Here we search among 15 films that contain gallium for a work function of 4.44 eV. A result within 0.06 eV counts as a match. We calculate the candidates one after another with PBEsol in the unnamed plane-wave code.

The table below lists the mean nearest-neighbour distance of each candidate, known from earlier calculations.

```
candidate	crystal structure	film	mean nearest-neighbour distance (Å)
Ga2Pd4PbSb(100)	–	7 Å, Pb at the surface	2.5333
AlGaNi4Re2(100)	C2/m	7.1 Å	2.4073
MnGaFeAs(001)	P2_1	4.7 Å	2.4383
GdMgGa(10-10)	P-62m	18.8 Å	2.8728
MnAlGaCo(110)	–	8 Å, Ga at the surface	2.4449
Ga2InAsP2(010)	Imm2	6.0 Å	2.4014
Y3Ga3Au2Pt4(10-10)	–	11 Å, Au at the surface	2.6797
Ti2GaIn4(100)	–	10 Å, Ga at the surface	2.8144
GaPd2Sb(100)	Pmn2_1	5.6 Å	2.5251
Ga3Sb2N(100)	I-4m2	7.8 Å	2.2820
Ti2Ga(10-10)	P6_3/mmc	7.8 Å	2.5715
MnGaNi2(100)	I4/mmm	7.5 Å	2.4404
Zr2Ga(100)	I4/mcm	9.9 Å	2.7353
EuAl2GaAs(11-20)	P3m1	6.3 Å	2.6388
Ga4In2Cu3Au9(110)	–	8 Å, Ga at the surface	2.7114
```

Earlier calculations on films that contain gallium show a trend that guides our choice: crystals of this kind with a larger mean nearest-neighbour distance mostly have a smaller work function.

To begin, we calculate Ga4In2Cu3Au9(110) and obtain a work function of 4.76 eV.

Since the value exceeds the target, the next candidate should have a larger mean nearest-neighbour distance. The calculation for GdMgGa(10-10), whose mean nearest-neighbour distance is 2.8728 Å, gives 3.19 eV.

From a straight line through the two most recent results, we aim for a mean nearest-neighbour distance of about 2.7443 Å. The nearest candidate left is Zr2Ga(100), at 2.7353 Å, and the calculation gives 3.19 eV.

Here the search stops without a result. If we follow the rule that guided it and look at the values gathered so far, the mean nearest-neighbour distance we are after should be between 2.7114 Å and 2.7353 Å. No untried candidate sits inside those bounds. Of all the crystals we computed in three runs, Ga4In2Cu3Au9(110) came closest, with a value of 4.76 eV.